Search among crystals of space group P-3m1 for a target Fermi velocity

Among 12 crystals of space group P-3m1, we looked for a Fermi velocity of 5.29 ×10⁵ m/s to within 0.40 ×10⁵ m/s, calculating one candidate at a time with LDA in GPAW. All calculations started from structures that had been relaxed with PBEsol.

For each candidate, the mean atomic mass was known beforehand:

```
candidate,mean atomic mass (u)
FePd,81.1
Fe2N,41.9
CuAuSn2,124.5
Cu2Pt,107.4
CuPtSn2,124.0
Fe2Pt,102.3
Ni2Pt,104.2
ZrWN2,75.8
NiPd,82.6
AgAu2,167.3
ZrMoN2,53.8
CoNiS2,45.4
```

For crystals of space group P-3m1, earlier results indicated that the Fermi velocity is mostly higher where the mean atomic mass is higher. The choice was guided by this.

For NiPd, the first candidate, the result was 2.04 ×10⁵ m/s. This was too low, so a crystal with a higher mean atomic mass came next: Cu2Pt, whose mean atomic mass is 107.4 u. It gave 8.21 ×10⁵ m/s. From a linear estimate through the last two results, the target lay near a mean atomic mass of 95.7 u. Of the candidates left, Fe2Pt came closest with 102.3 u. It gave 2.59 ×10⁵ m/s. The result fell short of the target, so we went to Ni2Pt, whose mean atomic mass of 104.2 u is higher. It gave 2.78 ×10⁵ m/s. The search ended without a match. Based on the results so far and the rule that guided the search, the wanted crystal should have had a mean atomic mass between 104.2 u and 107.4 u, but none of the untried candidates fell in that range. The closest result was that of Ni2Pt, at 2.78 ×10⁵ m/s.